# Finding the right strain along [11-20] under uniaxial stress for a chosen uniaxial stress in Ti2O3 (R-3c)

At which strain along [11-20] under uniaxial stress does the uniaxial stress of Ti2O3 (R-3c) reach -1.81 GPa, within 0.20 GPa? Calculations with PBE in Quantum ESPRESSO can answer this. Runs were possible at a fixed set of settings only. These were -1, -0.5, +0.5 and +1 %.

A first calculation at -1 % gives -2.28 GPa.
The search tries +0.5 % next and gets 1.09 GPa. The reason for this choice is simple. The value was too low, and more stretching needs more tensile stress.
One result is above the target and the other below, at -1 % and +0.5 %. A run at -0.5 %, in between, gives -1.09 GPa.
The best the search can offer is -1 %, with -2.28 GPa. It is not within the tolerance. The target of -1.81 GPa lies between the results for the neighbouring settings -1 % and -0.5 %. On a straight line between those results, it would be reached at about -0.80 %.